The goal is a substitution energy of 1.5 eV, within 0.1 eV, and the candidates are 8 germanium-doped crystals that contain selenium. Calculations with r2SCAN+D3(BJ) in the unnamed code are done for one candidate at a time. For each candidate, the change in volume per atom has been calculated before. These values are collected in the table below.

```
candidate    crystal structure                      defect  change in volume (%)
WSe2                  P6_3/mmc  Ge-doped, cell of 54 atoms                 0.998
GaIn2Se3                    P1  Ge-doped, cell of 36 atoms                 0.324
GaIn3Se3S                 P3m1  Ge-doped, cell of 32 atoms                 0.720
GaIn3Te2Se2               P3m1  Ge-doped, cell of 32 atoms                -0.632
Bi4Se3                    R-3m  Ge-doped, cell of 28 atoms                -1.511
AlGa7Se5S3                P3m1  Ge-doped, cell of 48 atoms                 0.397
Ga2AgAsSe2               I-4m2  Ge-doped, cell of 30 atoms                 0.935
InBi3Se6                    Cm  Ge-doped, cell of 30 atoms                -1.483
```

Earlier results for germanium-doped crystals that contain selenium show that those with a larger change in volume per atom mostly have a higher substitution energy. This guides the choice of candidates. First, Ge-doped Ga2AgAsSe2 is calculated, giving 1.7 eV. The result is above the target. We therefore move to a crystal with a smaller change in volume per atom, namely Ge-doped AlGa7Se5S3 (0.397 %), which gives 2.1 eV. With Ge-doped AlGa7Se5S3, the value moved away from the target despite the rule of thumb, so the change in volume per atom is not the whole story. The search carries on from here. Since the value is too high, the next choice is Ge-doped GaIn3Te2Se2, with a smaller change in volume per atom of -0.632 %. The result is 1.5 eV. The search ends with Ge-doped GaIn3Te2Se2, whose value of 1.5 eV meets the target after three runs.